Searching crystals that contain tellurium for a target minimum direct gap

This search goes through 9 crystals that contain tellurium one at a time, calculating the minimum direct gap with LDA+SOC in GPAW 26.7.0, until one reaches 1.648 eV within 0.030 eV. Relaxation of the structures had been done with PBEsol ahead of these runs. The candidates with their known mean atomic mass:

```
candidate,mean atomic mass (u)
ZnCdTeSe (P3m1),96.09
Mg3Te2S (P3m1),60.03
CaZnTeSe (P3m1),78.01
Zn3TeSe2 (I-4m2),80.28
MgZnTeSe (P3m1),74.06
Mg3TeSe2 (I-4m2),59.74
LiInTe2 (I-42d),94.24
LiGaTe2 (I-42d),82.97
ZnBeTeSe (P3m1),70.24
```

For crystals that contain tellurium, earlier results show that a higher mean atomic mass mostly goes with a smaller minimum direct gap. The choice of candidate follows this.

The search starts with LiGaTe2, giving 1.358 eV.

Too low. A lower mean atomic mass should help, so MgZnTeSe (74.06 u) comes next, giving 1.165 eV.

With MgZnTeSe the result drifted away from the target, against expectation from the mean atomic mass. So the mean atomic mass is not all that counts, and we went on. Since the value falls short, we chose Mg3Te2S, with a lower mean atomic mass of 60.03 u, and obtained 1.184 eV.

Below the target, hence a lower mean atomic mass: Mg3TeSe2, with 59.74 u, gives 1.662 eV.

So this is the one, and the search is complete after four runs.